Search over share of In replaced by Ga for a chosen transverse speed of sound of InP (zinc blende)

Question: at which share of In replaced by Ga does the transverse speed of sound of InP (zinc blende) reach 2.77 km/s, within 0.05 km/s? Answered with PBE calculations in Quantum ESPRESSO. Runs are limited to 0, 25, 50, 75 and 100 %.

First run at 75 %: 3.24 km/s.

Too high. One run does not show which way to go, so a second run is made at 50 %: 2.99 km/s.

On a straight line through the last two runs, the target falls at about 28 %. The run at 25 %, closest to that, gives 2.78 km/s.

That is near enough to 2.77 km/s, so the search ends after three runs.